**Locating a wanted minimum direct gap among crystals that contain nitrogen**

Calculations with HSE06@PBE in GPAW 26.7.0 are used to search 8 crystals that contain nitrogen for one whose minimum direct gap comes to 6.08 eV, allowing a deviation of 0.20 eV, with one candidate calculated at a time. Before these calculations were carried out, the crystal structures had been relaxed with a different method, PBEsol.

Each candidate's mean atomic mass is available beforehand and is given in the following table.

```
candidate   structure  mean atomic mass (u)
YAlGaN3          Imm2                  37.9
SrC2N2O2         C2/c                  24.5
Al2GaIn3N6       P31m                  46.0
Y2Ga3InN6        P31m                  48.8
TaInN2O          C2/m                  68.0
Hf3N4           Fd-3m                  84.5
YInN2            C2/m                  57.9
Al7InN8          Cmmm                  26.0
```

For crystals that contain nitrogen, earlier results indicate that a higher mean atomic mass mostly comes with a smaller minimum direct gap. This relation is used to direct the search.

The first crystal calculated is Y2Ga3InN6, which gives 2.41 eV. The result is too low, so a candidate with a lower mean atomic mass is needed, and SrC2N2O2, at 24.5 u, gives 7.11 eV. Drawing a straight line through the two most recent results places the target near a mean atomic mass of 29.8 u, so Al7InN8, the closest of those left at 26.0 u, is calculated next and yields 5.22 eV. Across the three runs carried out, no crystal met the requirement. The guiding rule and the values already obtained indicate that the desired mean atomic mass should lie between 24.5 u and 26.0 u, and because none of the untried candidates falls inside these bounds, the search was brought to an end. The nearest value was found for Al7InN8, namely 5.22 eV.